Dependence of the Fermi velocity of Fe2CoPd (P4/mmm) on the shear strain between [100] and [001]

The question here is which shear strain between [100] and [001] gives Fe2CoPd (P4/mmm) a Fermi velocity of 3.586 ×10⁵ m/s, within 0.005 ×10⁵ m/s. It is answered by a series of PBEsol calculations in GPAW. Calculations are available only at the settings 0, +1.5, +3 and +4.5 %.

A first calculation at 0 % gives a value of 3.601 ×10⁵ m/s.

First run: extreme setting, value too high. Only the settings on one side remain, so +1.5 % comes next. Result: 3.574 ×10⁵ m/s. No setting satisfies the tolerance in this case. The results for 0 % and +1.5 %, which are neighbours among the available settings, bracket the target of 3.586 ×10⁵ m/s without either coming close enough. The best of them is +1.5 %, with 3.574 ×10⁵ m/s. On a straight line between the two results, the target corresponds to about +0.8 %.